A crystal with a chosen maximum zone-centre phonon frequency without LO shift from among crystals of three elements

Which of 11 crystals of three elements has a maximum zone-centre phonon frequency without LO shift of 581 cm⁻¹, within 20 cm⁻¹? Calculations with SevenNet-l3i5 in SevenNet answer this, one candidate at a time.

What is known in advance is the mean atomic mass of each candidate, set out below.

| candidate | structure | mean atomic mass (u) |
|---|---|---|
| Ge2SnN4 | P2_1/m | 46 |
| BaTiTe3 | P3m1 | 114 |
| In3CuAu2 | P-3m1 | 134 |
| Ni3PtGe4 | Pm | 83 |
| Sc6GaTe2 | P-62m | 66 |
| GaCuO2 | R3m | 41 |
| Sc2Sn2O7 | Fd-3m | 40 |
| MnCrAs2 | Pmc2_1 | 64 |
| Fe3NiB4 | Imm2 | 34 |
| ZrNbO4 | P2_12_12 | 41 |
| CaCdF4 | Cmmm | 38 |

Earlier results for crystals of three elements show that those with a higher mean atomic mass mostly have a lower maximum zone-centre phonon frequency without LO shift. This guides the choice among the candidates.

A first calculation, for In3CuAu2, gives 190 cm⁻¹. Being too low, this points towards a lower mean atomic mass. The candidate Ni3PtGe4, with a mean atomic mass of 83 u, gives 256 cm⁻¹. This is too low, so a crystal with a lower mean atomic mass comes next: GaCuO2, whose mean atomic mass is 41 u. It gives 564 cm⁻¹. That agrees with 581 cm⁻¹ within the tolerance, so this crystal is the one we were looking for.